Using VASP with PBE, we search for the pressure that brings the lattice parameter c of GaBPN (P3m1) to 5.394 Å within 0.006 Å. Runs can be carried out only at 0, 5, 10 and 15 GPa, with no intermediate settings.

Starting from 5 GPa, the calculation gives 5.345 Å.

The value obtained so far is too low. It is known that pressure usually shortens the lattice parameters, so the search moves to 0 GPa and obtains 5.393 Å. This lies within the tolerance, and the search ends after two runs.